We want to find the biaxial strain in the (010) plane at which NiRuGe2 (P2_1) has an in-plane stress of 2.0 GPa, to within 0.2 GPa. The calculations use SevenNet-0 in SevenNet 0.13.0. In this set of calculations, runs are possible at -3, -1.5, +1.5 and +3 % and nowhere in between.

A first run at -1.5 % comes out at -0.9 GPa. The current value is too low. From physics, more stretching needs more tensile stress, so the search moves on to +3 %. The result is 2.0 GPa. This lands close enough to 2.0 GPa, and we stop.